This search looked for a crystal among 14 crystals that contain zirconium whose formation energy came to -2.5492 eV/atom within 0.1000 eV/atom, calculating each candidate in turn with MACE-MPA-0 in MACE 0.3.16.

The following table gives the mean nearest-neighbour distance of the candidates, as found in earlier calculations.

| candidate | mean nearest-neighbour distance (Å) |
|---|---|
| SrZrRu2Si2 (P4mm) | 2.62 |
| BaZrHfSnO6 (R3m) | 2.17 |
| Zr2Hf2N3 (R3m) | 2.27 |
| KZrTiBiO6 (Cm) | 2.03 |
| SrCaZrTiO6 (Pmm2) | 2.04 |
| ZrHf2Pb3O9 (Cm) | 2.13 |
| ZrSi5N8 (Pm) | 1.76 |
| ZrHfTi2O8 (P1) | 1.93 |
| ZrHfSiSnO8 (Pmm2) | 1.86 |
| MgZrAl2O6 (P4/mmm) | 1.97 |
| Sr2ZrTi2SnPb2O12 (I4mm) | 2.10 |
| ZrVCu6 (Pmm2) | 2.58 |
| Zr2Nb3C2N3 (Cm) | 2.22 |
| ZrNiSi2Ge2 (F222) | 2.69 |

Among crystals that contain zirconium, a larger mean nearest-neighbour distance had mostly gone with a higher formation energy in earlier results, and the candidates were chosen accordingly.

The first candidate, ZrVCu6, gave a formation energy of 0.0027 eV/atom.

A result that high called for a smaller mean nearest-neighbour distance. The next candidate, MgZrAl2O6, with a mean nearest-neighbour distance of 1.97 Å, gave -2.7809 eV/atom.

A linear estimate from the last two results placed the target near a mean nearest-neighbour distance of 2.02 Å. The closest remaining candidate was KZrTiBiO6, at 2.03 Å, which gave -2.6075 eV/atom.

With this result, the crystal that had been sought was found after three runs.